### Dependence of the uniaxial stress of Hf3TiW8 (R3m) on strain along [0001] under uniaxial stress

For Hf3TiW8 (R3m), the strain along [0001] under uniaxial stress is sought at which the uniaxial stress equals 4.13 GPa within 0.40 GPa. All runs use PBE in VASP. Calculations are available only at the following settings: -1.6, -0.8, +0.8 and +1.6 %.

Starting at +0.8 % yields 2.16 GPa. The value so far is too low. Since more stretching needs more tensile stress, the next setting is +1.6 %, on the side this points to. It gives 4.30 GPa. The search is complete after two runs, since the result lies within the tolerance. By interpolation, the setting for exactly 4.13 GPa is about +1.536 %.